For CoAg (R-3m), which thickness of a film with (11-20) faces brings the surface energy to 1.04 J/m², give or take 0.01 J/m²? We find out by running PBE in the unnamed plane-wave code. In this set of calculations, runs are possible at 5.4, 6.8, 8.1 and 9.5 Å and nowhere in between.

A first run at 9.5 Å comes out at 1.02 J/m².

We started at the edge of the range and landed too low. From here the search can only go one way, so we try 8.1 Å. This gives 1.04 J/m².

This lands close enough to 1.04 J/m², and we stop.